We are looking for a crystal with a minimum direct gap of 2.7 eV, within 0.1 eV, among 9 crystals with the zinc-blende structure. The minimum direct gap of each candidate is calculated with r2SCAN+D3(BJ) in GPAW, one by one. The mean nearest-neighbour distance of every candidate is known from previous calculations. Here they are:

```
candidate  mean nearest-neighbour distance (Å)
BAs                                      2.064
ZnTe                                     2.624
CuI                                      2.599
AlN                                      1.890
BP                                       1.958
MgTe                                     2.784
CdTe                                     2.814
CuBr                                     2.439
InAs                                     2.630
```

The choice is guided by a pattern seen earlier in crystals with the zinc-blende structure. Those whose mean nearest-neighbour distance is larger mostly have a smaller minimum direct gap. We start with CuBr, which comes out at 0.9 eV. The value lies below the target. A crystal with a smaller mean nearest-neighbour distance should help, so BP (1.958 Å) is next, giving 3.6 eV. Drawing a straight line through the last two points suggests a mean nearest-neighbour distance of roughly 2.118 Å. The nearest remaining candidate is BAs (2.064 Å), which gives 3.5 eV. The trail ends here without a match. The pattern in the data points to a mean nearest-neighbour distance somewhere between 2.064 Å and 2.439 Å, but no candidate that is still untested lies in that range. Of the crystals we did try, BAs came nearest, with 3.5 eV.